# Finding the biaxial strain in the (10-10) plane that sets the density of Si2GeSn (P3m1)

Question: at which biaxial strain in the (10-10) plane does the density of Si2GeSn (P3m1) reach 4.160 g/cm³, within 0.010 g/cm³? We answer this with PBE calculations in GPAW 26.7.0. Only the settings -1.2, 0, +1.2 and +2.4 % are available for runs.

At 0 %, the first calculation gives 4.126 g/cm³.

So far the result is too low. From physics, stretching a crystal usually lowers its density. The next setting is chosen on the side this points to. -1.2 % gives 4.199 g/cm³. -1.2 % and 0 % are neighbours among the available settings. Their results bracket the target of 4.160 g/cm³. Neither result is close enough. The better of the two is 0 %, which gives 4.126 g/cm³. On a straight line between them, the target would sit at about -0.6 %.